# Finding the pressure that gives LiI (rock salt) the wanted volume per atom

At which pressure does the volume per atom of LiI (rock salt) come to 27.38 Å³, within 0.10 Å³? We answer this with r2SCAN calculations in GPAW. Calculations are only available at the following settings: 0, 0.5, 1 and 2 GPa.

Our first run is at 2 GPa and gives 25.33 Å³. The value so far is too low. Since pressure lowers the volume per atom, the next setting to try is 0.5 GPa, which gave 26.80 Å³.

A straight line through the last two runs reaches the target at about -0.09 GPa. The nearest available setting is 0 GPa, which gives 27.40 Å³. This is close enough to the target of 27.38 Å³, and the search ends after three runs.

The table below lists every run from this section in the order it was carried out.

```
pressure (GPa)  volume per atom (Å³)
2                              25.33
0.5                            26.80
0                              27.40
```